# Which of the crystals that contain magnesium comes closest to the target density

Which of 17 crystals that contain magnesium has a density of 4.89 g/cm³, within 0.06 g/cm³? To answer this, we calculated the density of the candidates one at a time, with rigid-ion Morse in LAMMPS 22 Jul 2025. The following table lists the candidates together with their mean atomic mass, known in advance.

| candidate | mean atomic mass (u) |
|---|---|
| CaMgO2 (Imma) | 24.1 |
| Mg4SiSnO8 (I-4) | 26.6 |
| Mg3Ti2O7 (Cmc2_1) | 23.4 |
| Mg2SiSnO6 (Cc) | 29.1 |
| MgZrO3 (Cm) | 32.7 |
| Mg2Zn5O7 (R3m) | 34.8 |
| MgZn3O4 (Pmc2_1) | 35.6 |
| Mg4ZrGeO8 (I-4) | 27.8 |
| MgTiAl2O6 (P4/mmm) | 22.2 |
| MgGe2O5 (P-1) | 31.2 |
| Mg3ZnO4 (Imm2) | 25.3 |
| MgSnO3 (Pnma) | 38.2 |
| MgZn2O3 (R3) | 33.8 |
| MgZn2O3 (C222) | 33.8 |
| MgCr2O4 (Cmcm) | 27.5 |
| SrMg2O3 (Immm) | 30.7 |
| Mg3ZnSi2Sn2O12 (R3) | 31.2 |

Among crystals that contain magnesium, a higher mean atomic mass has generally gone together with a higher density in earlier results, so the search was steered accordingly.

The search opened with Mg3ZnO4, which gave 3.76 g/cm³. That was lower than wanted, so the search continued with MgZrO3, which has a higher mean atomic mass at 32.7 u. Its result was 4.46 g/cm³. A straight line through the last two results puts the target at a mean atomic mass of about 37.2 u. Of the remaining candidates, MgSnO3 comes nearest with 38.2 u, and it gave 5.74 g/cm³. Drawing a straight line through the two most recent results points to a mean atomic mass of roughly 34.5 u. Among the candidates left, Mg2Zn5O7 lies closest, at 34.8 u, and its calculation returned 4.91 g/cm³. The search therefore stopped with this crystal as the one being looked for.